Calculations with r2SCAN (unnamed code) were used to establish which biaxial strain in the (001) plane brings the density of SiO2 (C222_1) to 2.230 g/cm³, with a tolerance of 0.004 g/cm³. Only the settings -1, -0.5, 0, +0.5 and +1 % were accessible in the calculations.

At -0.5 %, the initial value is 2.257 g/cm³. Because stretching a crystal usually lowers its density, a result that is too high points to +0.5 % as the next setting. That run gives 2.212 g/cm³.

A linear estimate from the last two points puts the target near +0.10 %, so the next run is at 0 %, the closest available setting. It yields 2.231 g/cm³. Since this is within the tolerance, no further runs are needed, and the search is complete after three runs.

For reference, the runs discussed above are summarized below in chronological order.

```
strain (%),density (g/cm³)
-0.5,2.257
0.5,2.212
0,2.231
```